Which of 10 crystals that contain boron has a mean nearest-neighbour distance of 2.3342 Å, within 0.0300 Å? This was determined by calculating the mean nearest-neighbour distance of one candidate at a time in the unnamed plane-wave code with PBEsol.

The following table lists the mean atomic mass of the candidates, which is known beforehand.

```
candidate,mean atomic mass (u)
W2SiB (P-6m2),102
NdBC (I4mm),56
Sc3B5AsP7 (Pm),30
ScBN2 (Cm),21
Sc4InBP6 (P3m1),41
AlIn3B2Sb6 (C222),94
ZrTiNb2B8 (Cmmm),34
Mg2Ni3B (R-3m),39
TiB (Cmcm),29
InB2N3 (Cmc2_1),30
```

Since earlier results for crystals that contain boron show that a larger mean nearest-neighbour distance is mostly found together with a higher mean atomic mass, the candidates were chosen accordingly.

A first calculation for ZrTiNb2B8 yields 1.9856 Å. This is too low, so a crystal with a higher mean atomic mass is taken next: NdBC, with a mean atomic mass of 56 u. It gives 1.7597 Å. Against expectation from mean atomic mass, the result for NdBC is further off. Thus mean atomic mass is not all that counts, and the search proceeds. To bring the result up, W2SiB was tried, having a higher mean atomic mass of 102 u. It gives 2.3305 Å. This crystal is thus the one that was sought, found after three runs.